I sought the share of Al replaced by Ga at which the lattice parameter a of LuAlO3 (R32) reaches 5.2636 Å within 0.0040 Å, using PBE calculations in VASP 6.6.1. Calculations can be carried out only at the following settings: 0, 25, 50, 75 and 100 %.

The initial calculation at 50 % resulted in 5.3039 Å.

With the result above the target and no direction yet known, I tried 0 % next, which gave 5.2650 Å.

The result agrees with the target within the tolerance, and the search was complete after two runs.